This section identifies which of 13 crystals of three elements has an effective hole mass of 0.57 mₑ, within 0.05 mₑ. The effective hole mass is calculated for one candidate at a time with mBJ in VASP 6.6.1. All structures had been relaxed with r2SCAN+rVV10 prior to the calculations reported here.

From earlier calculations, the candidates have the following values of band gap.

```
candidate  structure  band gap (eV)
Sn5PbO8          P-1            1.5
ZnPbSe2           Cm            1.2
B2AsN          P-6m2            0.7
MgSnO2          P4mm            2.6
CdPbSe2           Cm            0.7
HgPbSe2           Cm            1.1
Si3SnO6          R-3            1.8
SnPb2O4           P1            2.4
Sn8TeS7           Cm            0.9
CdSnO2          P4mm            1.3
Ge4Se3S           Pm            1.3
MgPbSe2           Cm            1.2
Sn8TeO7           Cm            1.3
```

The choice of candidates rests on a trend seen in earlier results for crystals of three elements, where a larger band gap mostly comes with a larger effective hole mass.

For the first candidate, CdPbSe2, the calculation gives 0.22 mₑ. Since the result is too low, HgPbSe2 is chosen next for its larger band gap (1.1 eV). Its calculation yields 0.60 mₑ. HgPbSe2 meets the target with 0.60 mₑ, after two runs.